This section finds the pressure that gives TiSiO4 (F-43m) a mean nearest-neighbour distance of 1.6220 Å. The tolerance is 0.0010 Å. Rigid-ion Morse calculations in LAMMPS are used. Runs are possible only at 0, 2, 4 and 6 GPa.

We start at 2 GPa. The result is 1.6301 Å. So far the value is too high. We know that pressure usually brings the atoms closer together. The search therefore moves to 6 GPa and obtains 1.6135 Å.

A linear estimate from the last two runs puts the target near 4.0 GPa. We run at 4 GPa, the closest setting, and get 1.6216 Å. This lies within the tolerance. The search stops here, after three runs.